## Candidate selection for a required surface energy among films that contain indium

Which of 10 films that contain indium has a surface energy of 1.100 J/m², within 0.030 J/m²? Candidates are calculated one by one, using MACE-MPA-0 in MACE 0.3.16.

For each candidate, the mean nearest-neighbour distance from previous calculations is tabulated below.

| candidate | crystal structure | film | mean nearest-neighbour distance (Å) |
|---|---|---|---|
| GaInN2(010) | R-3m | 9.5 Å | 2.02 |
| InBi(001) | P4/nmm | 10.0 Å | 3.09 |
| InBPN(11-20) | P3m1 | 10.1 Å | 1.77 |
| AlGaIn2Sb4(11-20) | R3m | 9.1 Å | 2.73 |
| InAlN2(110) | I-42d | 4.9 Å | 1.90 |
| ScAl2InO6(010) | P2_1/c | 7.7 Å | 1.82 |
| InSb(10-10) | wurtzite | 8.0 Å | 2.82 |
| GaIn3As4(11-20) | R3m | 6.5 Å | 2.58 |
| InPdSn(11-20) | P3m1 | 5.1 Å | 2.70 |
| In3SbP2(100) | I-4m2 | 8.6 Å | 2.59 |

Earlier results for films that contain indium show that those with a larger mean nearest-neighbour distance mostly have a lower surface energy. This guides the choice of candidates.

Starting with AlGaIn2Sb4(11-20), the surface energy comes out at 0.403 J/m².

Next comes GaInN2(010), chosen for its smaller mean nearest-neighbour distance of 2.02 Å because the last result was too low, and it yields 1.079 J/m².

That matches the target of 1.100 J/m², so this is the crystal being looked for.